We are given 10 crystals of four elements and wish to find one whose transverse speed of sound lies within 0.06 km/s of 1.93 km/s. The transverse speed of sound is computed for a single candidate at a time, with LDA in CP2K 2026.2. We begin with the mean nearest-neighbour distance of each candidate, known from previous calculations and set out below.

| candidate | structure | mean nearest-neighbour distance (Å) |
|---|---|---|
| ZnCd2HgSe4 | Cm | 2.5211 |
| InCuSeS | Cc | 2.3413 |
| Al2InP2N | I-4m2 | 2.1873 |
| In3BAs2P2 | Pmm2 | 2.2974 |
| Al2InSb2As | Cm | 2.5467 |
| Al2InSbAs2 | P3m1 | 2.5257 |
| Mg2TiSiO6 | R3 | 1.8427 |
| Pb4TeSe2S | Pmmm | 2.9696 |
| MgHgTeSe | P4/mmm | 2.8749 |
| ZnGa2SiAs4 | I-42m | 2.3833 |

Among crystals of four elements, a larger mean nearest-neighbour distance has mostly gone with a lower transverse speed of sound in earlier results, and this guides which candidate to try.

For the first candidate, ZnGa2SiAs4, we obtain a transverse speed of sound of 3.01 km/s.

To bring the value down, we move to MgHgTeSe, whose mean nearest-neighbour distance of 2.8749 Å is larger. Its result is 2.01 km/s.

The straight line through the last pair of results reaches the target at a mean nearest-neighbour distance of about 2.9142 Å. We therefore take Pb4TeSe2S, whose mean nearest-neighbour distance is 2.9696 Å, and find 1.95 km/s.

This crystal is therefore the one we wanted, found after three runs.